# Finding the biaxial strain in the (010) plane that gives BiSbSe2I2 (Pmn2_1) a target volume per atom

Task: find the biaxial strain in the (010) plane at which the volume per atom of BiSbSe2I2 (Pmn2_1) reaches 30.928 Å³, within 0.050 Å³. Each run calculates the volume per atom with PET-OMat-S+D3(BJ) in UPET 0.3.1. Calculations can be run at -2.25, -1.5, -0.75 and 0 % and at no other settings.

Starting at 0 %, the result is 31.274 Å³.

So far the value is too high. Given that stretching a crystal usually gives it more volume, -0.75 % is run next and produces 30.952 Å³. The result lies within the tolerance of the target, and the search stops after two runs.